This search asks which biaxial strain in the (001) plane gives CaMnFeP2 (I-4m2) a strain normal to the plane of -0.8 %, with a tolerance of 0.2 %. The answer comes from a series of calculations with PBEsol in Quantum ESPRESSO. Only -2, -1, +1 and +2 % are available as settings for the runs, and any answer must be chosen from among them.

At -2 %, the starting point of the search, the result is 2.3 %. With a value that is too high, we can use what physics tells us to pick the next setting. In this case a crystal that is stretched in a plane usually gets thinner across it, which points toward -1 %, and that setting gives 1.0 %.

A linear estimate from the last two runs points to roughly +0.4 %. The nearest setting we can use is +1 %, which gives -0.9 %. That result is close enough to the target, -0.8 %, and the search ends after three runs.